Suppose we need a crystal with an elastic constant C11 of 117.82 GPa, within 8.00 GPa, from a set of 10 crystals that contain gallium. Calculations with MACE-MPA-0 in MACE are done for one candidate after another. For each candidate the formation energy is already known from earlier calculations. These values are collected below.

```
candidate,structure,formation energy (eV/atom)
Zn2Ga3InO8,R-3m,-1.85
AlGa4P2N3,R3m,-0.44
Ga2CuPS2,I-4m2,-0.52
AlGaBi2O6,R3,-1.94
Ga3As2P,I-4m2,-0.37
GaIn2As2P,P3m1,-0.26
LuGaO3,R3,-2.78
Y2AlGa2N5,R-3m,-0.80
ScGaAg2S4,I-42m,-0.80
GaAlN2,R-3m,-0.62
```

For crystals that contain gallium, a higher formation energy mostly goes with a lower elastic constant C11, as earlier results show. We use this to choose among the candidates.

Starting with GaAlN2, we obtain 456.05 GPa. Since the result is too high, we move to GaIn2As2P, whose formation energy of -0.26 eV/atom is higher. Its result is 97.67 GPa. A linear estimate from the last two results suggests a formation energy near -0.28 eV/atom. The closest remaining candidate is Ga3As2P, at -0.37 eV/atom, which yields 130.70 GPa. A search of this kind can end without a result, and this one did. The rule that steered the search, together with the values already obtained, places the wanted formation energy between -0.37 eV/atom and -0.26 eV/atom. None of the remaining candidates lies in that interval, and the closest result, 130.70 GPa, belonged to Ga3As2P.